We now ask which of 12 crystals of space group P2/m has an effective hole mass of 0.858 mₑ, within 0.060 mₑ, calculating the effective hole mass for one candidate at a time with PBEsol in VASP.

From earlier calculations we already know the minimum direct gap of each candidate, as listed in the following table.

```
candidate     minimum direct gap (eV)
BaSrMg4Sb4                        0.8
Sc4Al2GaInN8                      0.8
RbLaMg4As4                        0.9
Si5Ge                             0.6
KSc2AgSe4                         0.9
NaMgHCl2                          4.4
HfSi3O8                           1.8
GaInB2N4                          2.2
GaInAg2O4                         0.4
ScGaInBN4                         1.7
MgAgHBr2                          2.7
Li4ScNbN4                         1.0
```

Since earlier results for crystals of space group P2/m mostly pair a larger minimum direct gap with a larger effective hole mass, we can use the minimum direct gap to steer the search among these candidates. For the first candidate, NaMgHCl2, the effective hole mass comes to 1.748 mₑ. As the last result is too high, we pick GaInB2N4, whose minimum direct gap of 2.2 eV is smaller, and find 0.697 mₑ. If we draw a straight line through the last two results, the target falls at a minimum direct gap of roughly 2.5 eV. The closest remaining candidate is MgAgHBr2, at 2.7 eV, which yields 0.858 mₑ. This crystal thus meets the target of 0.858 mₑ within the tolerance, and the search is complete after three runs.